Formation energy among crystals of space group R3

Which of 9 crystals of space group R3 has a formation energy of -1.35 eV/atom, within 0.10 eV/atom? The formation energy is calculated with MACE-MPA-0 in MACE, one candidate at a time.

Values of the volume per atom for all candidates were available from earlier calculations and are collected below.

\begin{tabular}{lr}
\hline
candidate & volume per atom (Å³) \\
\hline
MgHgSi2O6 & 10.2 \\
Al3Pd3PtGe & 14.8 \\
Al3GaO6 & 9.0 \\
MgSO & 13.9 \\
Co3PtSi3Ge & 12.1 \\
PdPt3Te3Se5 & 21.8 \\
ScAlO3 & 10.3 \\
LiAgIr2O6 & 11.0 \\
LiTi2SbO6 & 11.9 \\
\hline
\end{tabular}

The choice is guided by earlier results for crystals of space group R3, in which a larger volume per atom mostly coincides with a higher formation energy.

1. The search begins with LiTi2SbO6. Its formation energy is -2.57 eV/atom.
2. This lies below the target. With its larger volume per atom of 14.8 Å³, Al3Pd3PtGe is calculated next and gives -0.83 eV/atom.
3. A linear estimate from the last two results places the target near a volume per atom of 13.9 Å³. The closest remaining candidate is MgSO, at 13.9 Å³, with -1.50 eV/atom.

For the target of -1.35 eV/atom, the computed values and the search rule place the required volume per atom between 13.9 Å³ and 14.8 Å³. No remaining candidate has volume per atom in this range, so the search was stopped after three runs. The nearest value obtained was -1.50 eV/atom, for MgSO.